# Selecting from crystals of space group C2 by minimum direct gap

We have 13 crystals of space group C2 and want one with a minimum direct gap of 2.947 eV, allowing 0.200 eV. Calculations with HSEsol in VASP 6.6.1 are made for one candidate at a time. We did not relax the structures with the same method: that step had already been done with PBEsol. For every candidate the mean atomic mass is known beforehand, and we list it below.

```
candidate,mean atomic mass (u)
HfTiO4,48.39
HfSnSe2S2,86.54
Na3LiAl4O8,19.49
HfTiSe2S2,74.74
LiAl4Cu3O8,27.09
YScSi2O7,27.46
WGe3O8,44.14
TeSe,103.29
ZrHfSe2S2,81.96
Nb2ZnCdS7,53.46
LiAl4Ag3O8,35.40
TiSi2O6,22.23
Li6HS2I,23.37
```

Among crystals of space group C2, a higher mean atomic mass has mostly gone together with a smaller minimum direct gap in earlier results, and this guides our choice.

First we calculate HfTiSe2S2 and find 2.498 eV.

The result is below the target. We therefore try Nb2ZnCdS7, with a lower mean atomic mass of 53.46 u, and obtain 1.311 eV.

The result for Nb2ZnCdS7 moved away from the target, against the rule of thumb, so the mean atomic mass is not all that counts. We continue the search. We fall short of the target, so the next candidate is LiAl4Cu3O8, with a lower mean atomic mass of 27.09 u. Its result is 3.051 eV.

This value is within the tolerance, so this crystal is the one we wanted.